**Biaxial strain in its plane as a handle on the maximum zone-centre phonon frequency without LO shift of TiSnS4 (single layer)**

Task: find the biaxial strain in its plane at which the maximum zone-centre phonon frequency without LO shift of TiSnS4 (single layer) reaches 314.9 cm⁻¹, within 2.0 cm⁻¹. Each trial is a MACE-MPA-0 calculation in MACE. Runs can only be set up at the following settings: -3, -1.5, 0, +1.5 and +3 %.

We start at +3 % and obtain 281.9 cm⁻¹. Since the starting setting was an extreme one and its result came out too low, the search can only move in one direction. Trying 0 % gives 298.5 cm⁻¹.

From a linear estimate based on the last two runs, the target lies near -3.0 %. The closest setting we can use is -3 %, giving 316.2 cm⁻¹. With this, the result is within the tolerance and we stop after three runs.

In the table that follows, the runs described above are given in the same order as they were run.

```
strain (%),"max. phonon at Γ, no LO shift (cm⁻¹)"
3,281.9
0,298.5
-3,316.2
```